Target: a mean nearest-neighbour distance of 2.9294 Å for GeSb2Te3Se (single layer), within 0.0020 Å. The setting varied is biaxial strain in its plane, and the mean nearest-neighbour distance is calculated with PBEsol using VASP. Only the following settings can be checked: -2.4, -1.2, 0, +1.2 and +2.4 %.

A first calculation at 0 % returns 2.9184 Å. Current result: too low. It is known that stretching a crystal usually moves its atoms apart. That points to +1.2 %, which gives 2.9300 Å. That is within tolerance of the target, so the search stops here. Between the runs, interpolation puts exactly 2.9294 Å at about +1.14 %.